Candidate search for a given formation energy among crystals of space group Cm

Search among 9 crystals of space group Cm for a formation energy of -0.61 eV/atom, within 0.03 eV/atom. Method: r2SCAN+D4 in VASP, one candidate per run. The table below lists the volume per atom of every candidate, taken from earlier calculations.

<table>
<tr><th>candidate</th><th>volume per atom (Å³)</th></tr>
<tr><td>Al5GaAs5P</td><td>22.20</td></tr>
<tr><td>GaSb3Te2S4</td><td>26.40</td></tr>
<tr><td>Al5SbAs5P</td><td>23.32</td></tr>
<tr><td>Si2TeS3</td><td>28.11</td></tr>
<tr><td>MgCd2Te2Se</td><td>32.03</td></tr>
<tr><td>Al4PN3</td><td>12.45</td></tr>
<tr><td>Al4AsN3</td><td>12.88</td></tr>
<tr><td>Al4SbN3</td><td>14.66</td></tr>
<tr><td>Al5InAs5P</td><td>23.04</td></tr>
</table>

Earlier results for crystals of space group Cm show that those with a larger volume per atom mostly have a higher formation energy. This guides the choice of candidates.

Al4AsN3 is calculated first: -1.06 eV/atom. Below target. Al5SbAs5P, whose volume per atom is larger at 23.32 Å³, gives -0.40 eV/atom. The last two results, joined by a straight line, place the target near a volume per atom of 20.00 Å³. Al5GaAs5P, with 22.20 Å³, is closest of those left. Result: -0.60 eV/atom. This crystal satisfies the search for -0.61 eV/atom. Total: three runs.